We looked for an effective electron mass of 0.63 mₑ, within 0.02 mₑ, among 13 crystals of four elements. One candidate at a time was calculated with AM05 in Quantum ESPRESSO. The calculations used structures that had previously been relaxed with r2SCAN. The table below lists the band gap of each candidate, taken from earlier calculations.

| candidate | structure | band gap (eV) |
|---|---|---|
| Al2SiGeO7 | Cm | 3.7 |
| Y3Sc2InN6 | Cm | 0.4 |
| AgHgBiS3 | Cc | 1.1 |
| LaMgScO4 | I4mm | 2.8 |
| La2SiGeO7 | Cm | 4.4 |
| In2SiGeO7 | Cm | 2.5 |
| KYSn2O6 | Fm-3m | 1.5 |
| BaSrZr2O6 | Imm2 | 3.4 |
| Ca6Si2SO | C2/m | 0.6 |
| La2ScAlO6 | P4/mmm | 2.8 |
| Mg2ZrHfO6 | Fm-3m | 0.8 |
| CaTiMoO6 | P312 | 2.7 |
| LaCuSO | P4/nmm | 1.6 |

For crystals of four elements, earlier results indicate that the effective electron mass is mostly larger where the band gap is larger. The choice of candidates follows this trend.

We started with In2SiGeO7, which gave 0.30 mₑ. To raise the result, the next candidate needed a larger band gap. BaSrZr2O6, with 3.4 eV, gave 0.64 mₑ. It is therefore the crystal that was looked for. The search required two runs.